Which of these 9 crystals that contain zinc has a band gap of 0.65 eV, to within 0.06 eV? To find out, we calculate the band gap for one candidate at a time, using PBE in GPAW 26.7.0. The atomic positions and cell shapes come from an earlier relaxation with PBEsol.

For each candidate, the mean atomic mass is already available. The table below lists it.

```
candidate  structure  mean atomic mass (u)
ZnCd3HgS5         Cm                  76.3
Mg2ZnO3       I4/mmm                  27.0
CdZnS2         P-6m2                  60.5
ZnAl2GeN4         Pm                  31.0
NaZnP         P4/nmm                  39.8
ZnCu5          P-3m1                  63.9
Zn3Ga2Cd3       Amm2                  84.1
ZnO        rock salt                  40.7
ZnCdP4          F222                  50.3
```

Earlier results for crystals that contain zinc show that those with a higher mean atomic mass mostly have a smaller band gap. We can use this to guide our choice among the candidates. First we take ZnCdP4, for which the band gap is 0.92 eV. To bring the value down, a crystal with a higher mean atomic mass is needed. CdZnS2, with a mean atomic mass of 60.5 u, gives 0.62 eV. This falls within the tolerance, so the search is complete after two runs, and this crystal is our answer.